The task is to find the biaxial strain in the (001) plane at which the band gap of MgGeO3 (Pnma) reaches 4.69 eV, within 0.01 eV. HSE06@PBE calculations in GPAW provide the answer. A prior PBEsol relaxation fixes the structures used here. We can run calculations only at -0.5, 0, +0.5 and +1 %.

At -0.5 %, the first run yields 4.76 eV.

The search opens at the extreme end of the range, and the result there is too high. That leaves settings on one side only. We run +0.5 % next and obtain 4.61 eV.

A straight line through the last two runs reaches the target at about -0.03 %. The nearest available setting is 0 %, which gives 4.69 eV.

That result meets the tolerance, and the search ends after three runs.